Locating the biaxial strain in the (0001) plane that yields a desired in-plane stress for GeBi2Sb2Te7 (P3m1)

For GeBi2Sb2Te7 (P3m1), we vary the biaxial strain in the (0001) plane until the in-plane stress matches 1.02 GPa to within 0.20 GPa, calculated with rev-vdW-DF2 in CP2K 2026.2. Calculations are available only at -3, -1.5, +1.5 and +3 %.

The search begins at +3 %, with a result of 1.76 GPa.

-1.5 % is chosen next because the value is too high and more stretching needs more tensile stress. This run gives -1.02 GPa.

Drawing a straight line through the last two results points to about +1.8 %. The run at +1.5 %, closest to this, gives 0.92 GPa.

The search is complete after three runs, since this value matches the target within the tolerance.